The minimum optical phonon frequency of crystals that contain nickel and a search for a target value

The question is which of 11 crystals that contain nickel has a minimum optical phonon frequency of 59.0 cm⁻¹, within 3.0 cm⁻¹. The minimum optical phonon frequency is calculated for one candidate at a time, with PBEsol in the unnamed code.

The following table lists the bulk modulus of the candidates. Each value is taken from earlier calculations.

| candidate | structure | bulk modulus (GPa) |
|---|---|---|
| NiTe | NiAs type | 119 |
| AlNiCuIr | Pmmm | 220 |
| Ni5AuSn6 | R-3 | 123 |
| BaZn2Ni | R3m | 54 |
| NiIrSi2 | Pmm2 | 221 |
| NiAuSn8 | C222 | 65 |
| NiPt2Sn | P4/mmm | 217 |
| Co7Ni2 | P-31m | 241 |
| NiMoO4 | Cmcm | 75 |
| Co2NiRuSi8 | Pmmm | 187 |
| Ni3Cu3Sn2 | P-6m2 | 161 |

Earlier results for crystals that contain nickel show a pattern. Those with a higher bulk modulus mostly have a higher minimum optical phonon frequency. This guides our choice among them. The search begins with NiIrSi2, which gives 128.1 cm⁻¹. The result is too high. The search moves to a lower bulk modulus. The next candidate is NiAuSn8, at 65 GPa. It yields 42.3 cm⁻¹. A linear estimate suggests a bulk modulus of about 95 GPa. No remaining candidate is closer to this than NiMoO4, at 75 GPa. The calculation gives 112.4 cm⁻¹. This search did not find a suitable crystal. For the target of 59.0 cm⁻¹, the wanted bulk modulus should lie between 65 GPa and 75 GPa. This range follows from the results so far and from the rule used in the search. No candidate still to be tried falls in it. The closest result in three runs was 42.3 cm⁻¹, found for NiAuSn8.